Finding the thickness of a hydrogen-capped film with (100) faces that gives SiGe (Pmma) a chosen electron affinity

In this search, the setting that changes is the thickness of a hydrogen-capped film with (100) faces, and the goal is an electron affinity of 3.443 eV for SiGe (Pmma), within 0.030 eV. All runs use PBE in VASP. The calculations can only be carried out at a fixed set of settings, namely 4, 5.9, 7.9 and 9.9 Å.

The first run, at 4 Å, gives 2.922 eV. The first run already used a setting at one end of the available range, and its result came out too low. That leaves only settings on one side to try, so the next run uses 7.9 Å. It gives 3.322 eV.

The result has moved toward the target but has not reached it, so we continue to 9.9 Å and get 3.444 eV. This result is within the tolerance, which brings the search to an end.

Taken together, the runs described above look like this, listed in the order they were performed.

```
thickness (Å)  electron affinity (eV)
4                               2.922
7.9                             3.322
9.9                             3.444
```